We want the biaxial strain in the (001) plane that brings the minimum direct gap of NbCu3Se4 (P-43m) to 1.483 eV, allowing 0.020 eV either way. Calculations with PBEsol in VASP settle this. The settings we can compute are limited to -4.5, -3, -1.5 and 0 %.

The starting point is 0 %, with a result of 1.788 eV. A first run at the outermost setting gave a value that was too high. The only way to go from there is toward the other end, so we tried -3 % next and got 1.599 eV.

The linear estimate from the last two runs is about -4.8 %. The nearest setting we can use is -4.5 %, and it gives 1.484 eV. That is inside the tolerance for a target of 1.483 eV, so we stop after three runs.